Which biaxial strain in the (11-20) plane gives NaRhO2 (R-3m) the density we want

So for NaRhO2 (R-3m), we're looking for the biaxial strain in the (11-20) plane where the density comes out at 5.92 g/cm³, within 0.01 g/cm³. The runs are PBEsol, done in Quantum ESPRESSO. The choices are 0, +1, +2 and +3 %. Those are the only settings we can run.

Start with 0 %. It comes out at 6.08 g/cm³. So far the value is too high. We know that stretching a crystal usually lowers its density. So the next setting is +1 %. It gives 6.00 g/cm³.

A linear estimate from the last two runs says about +2.0 %. Closest available is +2 %. It gives 5.92 g/cm³. That is inside the tolerance. We end the search after three runs.